At which pressure does the lattice parameter c of BaSrZrHfO6 (P2/m) come to 5.81 Å, within 0.01 Å? The search answers this with r2SCAN calculations in VASP 6.6.1. Calculations are available only at 0, 2, 4, 6 and 8 GPa.

The starting point is 0 GPa. There the value is 5.86 Å. A result that is too high calls for a change of setting. The change is chosen because pressure usually shortens the lattice parameters. 4 GPa is taken next. It yields 5.81 Å. The tolerance is met. The search took two runs in total.